The pressure is varied until the lattice parameter b of Ta6CN5 (P2/m), calculated with PBE in SIESTA, lies within 0.0009 Å of 3.1303 Å. The choice is limited to 0, 1.5, 3 and 6 GPa, since runs are possible only there.

The search starts at 0 GPa, which gives 3.1479 Å. So far the result is too high, and pressure usually shortens the lattice parameters. The search therefore continues with 3 GPa, giving 3.1391 Å. A linear estimate from the last two runs puts the target near 6.0 GPa. The closest available setting is 6 GPa, which gives 3.1304 Å. The result is within the tolerance, and no further run is needed.